Screening crystals with the rock-salt structure for a target lattice parameter a

Out of 9 crystals with the rock-salt structure, I wanted one whose lattice parameter a came to 5.11 Å within 0.07 Å. I ran optB88-vdW calculations in CP2K 2026.2, one candidate after another. Here is the mean atomic mass for each candidate, which was known beforehand.

| candidate | mean atomic mass (u) |
|---|---|
| PbSe | 143.09 |
| VC | 31.48 |
| TiN | 30.94 |
| ZrN | 52.62 |
| ScBi | 126.97 |
| HfN | 96.25 |
| TiC | 29.94 |
| TaN | 97.48 |
| PbS | 119.63 |

I relied on a trend seen in earlier results for crystals with the rock-salt structure: a higher mean atomic mass mostly came with a larger lattice parameter a. The search began with TaN, for which I got 4.40 Å. Since the value was too low, I went for PbSe, with a higher mean atomic mass of 143.09 u. It came out at 6.28 Å. A linear estimate from the previous two results put the target at a mean atomic mass near 114.71 u. Next was PbS, whose mean atomic mass of 119.63 u was the closest left, and it came out at 6.08 Å. After three runs, I stopped the search with nothing found. The target was 5.11 Å. The results and the search rule put the wanted mean atomic mass between 97.48 u and 119.63 u, and no candidate left untried had a mean atomic mass there. The nearest we got was TaN, with 4.40 Å.